The task is to find a pressure for ZnGeAs2 (chalcopyrite). At that pressure, the volume per atom should be 21.11 Å³, within 0.20 Å³. Calculations with PBEsol in the unnamed code answer this. The settings at which a calculation may be performed are restricted to 0, 0.9, 2.1, 4.5 and 30 GPa.

The first result is 22.36 Å³. It comes from the run at 0 GPa. So far the result was too high. It is known that pressure lowers the volume per atom. That pointed to 2.1 GPa as the next setting. The run gave 21.73 Å³. A straight line through the last two runs reaches the target at about 4.17 GPa. The nearest available setting is 4.5 GPa. It gives 21.11 Å³. The result 21.11 Å³ at 4.5 GPa is close enough to 21.11 Å³. It took three runs to get there.

All runs are collected in the table below. The order is the order of calculation.

```json
[
  {"pressure (GPa)": 0, "volume per atom (Å³)": 22.36},
  {"pressure (GPa)": 2.1, "volume per atom (Å³)": 21.73},
  {"pressure (GPa)": 4.5, "volume per atom (Å³)": 21.11}
]
```